### Adjustment of shear strain between [1-100] and [0001] to obtain a prescribed band gap for Al5InN6 (P-3m1)

It is to be determined at which shear strain between [1-100] and [0001] the band gap of Al5InN6 (P-3m1) reaches 3.041 eV, within 0.020 eV. This is answered by calculations with PBE+D3 in PySCF. These calculations were performed on structures that had already been relaxed at the LDA level. Calculations can be performed only at 0, +1.8, +3.6 and +5.4 %.

The initial setting is 0 %, for which the calculation gives 3.153 eV. With the first run made at a limit of the range and its value too high, settings on only one side are left for consideration. +1.8 % is selected next. The result is 3.031 eV. This result is accepted as within the tolerance, and the search is concluded. If the results are interpolated, a value of exactly 3.041 eV corresponds to a setting of about +1.65 %.